Among 10 crystals of three elements, a crystal is sought whose longitudinal speed of sound is 3.9 km/s ± 0.2 km/s. Candidates are calculated one by one with MACE-MPA-0 in MACE.

Values of volume per atom for the candidates, from earlier calculations:

```
candidate  structure  volume per atom (Å³)
CsIBr2          R-3m                 42.77
HfIn3N4        Pm-3m                 12.91
InCo4Bi        P-6m2                 14.55
SrCrO4      I4_1/amd                 16.16
FePd3Pt4       P-4m2                 15.15
LaGa5Co       P4/mmm                 18.91
MoTe2O9        P-3m1                 14.04
Mg5ZnO6         Cmmm                  9.73
Al2PN          P-4m2                 14.76
VInSe4        P2_1/c                 22.39
```

The choice is guided by earlier results for crystals of three elements, in which a larger volume per atom was mostly accompanied by a lower longitudinal speed of sound.

The first candidate is HfIn3N4, with a longitudinal speed of sound of 5.2 km/s. The value is above the target, which calls for a larger volume per atom. SrCrO4, at 16.16 Å³, gives 4.7 km/s. A straight line through the last two results puts the target at a volume per atom of about 21.36 Å³. Of the crystals left, VInSe4 comes nearest, with 22.39 Å³, and gives 3.9 km/s. With this result the crystal matches the target of 3.9 km/s within the tolerance, and the search stops.